This search looks for the share of B replaced by C that brings the lattice parameter c of Fe2B (I4/mcm) to 4.1893 Å within 0.0030 Å. All runs use PBEsol in the unnamed plane-wave code. The available settings were limited to 0, 6.25, 12.5 and 25 %.

A first run is made at 25 % and gives 4.1951 Å. A value above the target came from the very first run, which used an extreme setting. Only the settings on the opposite side are left, and 6.25 % is tried next, giving 4.1684 Å. The target lies between the results at 6.25 % and 25 %, so the next run is at 12.5 %, between them. It gives 4.1796 Å. Since the target of 4.1893 Å falls between the results for 12.5 % and 25 %, and no setting lies between these two, no run can meet the tolerance. Setting 25 % gives the closest value, 4.1951 Å. Interpolating linearly, the target would be reached at about 20.3 %.